This search targets an effective electron mass of 0.342 mₑ, within 0.030 mₑ, among 8 crystals that contain tantalum. Each candidate is calculated separately with PBEsol in VASP 6.6.1. The candidates and their band gap, as obtained in earlier calculations, are:

```
candidate	structure	band gap (eV)
K2TaAsO6	Fm-3m	1.9
SrTaNO2	I4/mcm	0.8
TaTlO3	Fd-3m	0.3
RbK2TaO8	I-4	3.2
Li2Ta2CdO7	I4/mmm	1.9
LaLuTaAsO8	Cm	2.5
Sr2TaAlO6	C2/m	3.6
K2Li2Ta3NbO12	R3	2.7
```

Earlier results for crystals that contain tantalum show that a larger band gap mostly goes with a larger effective electron mass, which guides the choice of candidates.

First, Sr2TaAlO6 is calculated, yielding 0.767 mₑ. To lower the result, the search moves to a smaller band gap with K2Li2Ta3NbO12 (2.7 eV), which gives 1.076 mₑ. Contrary to the expected trend, K2Li2Ta3NbO12 moves the result away from the target. The band gap is clearly not the whole story. To lower the result, the search moves to a smaller band gap with SrTaNO2 (0.8 eV), which gives 0.442 mₑ. A linear estimate from the last two results places the target near a band gap of 0.5 eV. The closest remaining candidate, TaTlO3 at 0.3 eV, yields 0.320 mₑ. The search concludes with this crystal, which matches the target.